The goal is to find the strain along [001] under uniaxial stress at which the mean nearest-neighbour distance for VAlFe2 (Heusler) comes to 2.4059 Å, within 0.0008 Å. I ran LDA calculations in SIESTA 5.4.2 at several settings. The calculations can only be done at -4.5, -3, -1.5 and 0 %. Any answer has to come from that set.

The first setting tried is -1.5 %, which gives 2.4160 Å.

As the value is too high and stretching a crystal usually moves its atoms apart, the search shifts to -4.5 %. That run gave 2.4057 Å.

Good enough, as it's inside the tolerance, and the search ends there.

Between the calculated settings, interpolation puts exactly 2.4059 Å at around -4.44 %.